**Finding a suitable density among crystals of space group P4mm that contain gold**

The question was which of 9 crystals of space group P4mm that contain gold would reach a density of 12.6 g/cm³, to within 0.3 g/cm³. To answer it, the density was calculated for one candidate after another with LDA, using SIESTA.

The following table lists the candidates with their mean atomic mass, which did not need to be calculated.

```
candidate	mean atomic mass (u)
Cu3Ag3Au2	113.5
CuAu2Sn	144.0
Ag3Au2Pd3	129.6
Na2Au2TeSe	107.7
Ag2Au3Pt	167.0
AgAu3PtIr	181.0
CoAu2Sn	142.9
Zn3Ag3Au2	114.2
Au3PtIr2	195.1
```

Since earlier results for crystals of space group P4mm that contain gold mostly paired a higher mean atomic mass with a higher density, this was used to decide which candidate to try.

The first candidate was Na2Au2TeSe, with a calculated density of 8.1 g/cm³.

To bring the value up, a candidate with a higher mean atomic mass was needed. The choice was CuAu2Sn, at 144.0 u, and its result was 14.1 g/cm³.

A straight line through the last two results put the target at a mean atomic mass of about 134.9 u. Of the remaining candidates, Ag3Au2Pd3 came closest, with 129.6 u, and it gave 14.0 g/cm³.

To bring the value down, a candidate with a lower mean atomic mass was needed. The choice was Zn3Ag3Au2, at 114.2 u, and its result was 12.7 g/cm³.

This was the crystal that was being looked for, so the search ended.